The aim is to find the strain along [001] under uniaxial stress at which Zr5TiN6 (C2/m) has a density of 6.77 g/cm³, to within 0.01 g/cm³. Calculations use PET-OMat-S in UPET. The available runs cover 0, +1.5, +3 and +4.5 % and no other settings.

We start at +1.5 % and obtain 6.87 g/cm³.

Setting +4.5 % is tried next and gives 6.77 g/cm³. The choice follows from the last result being too high, since stretching a crystal usually lowers its density. The result is close enough to 6.77 g/cm³, and no further runs are needed.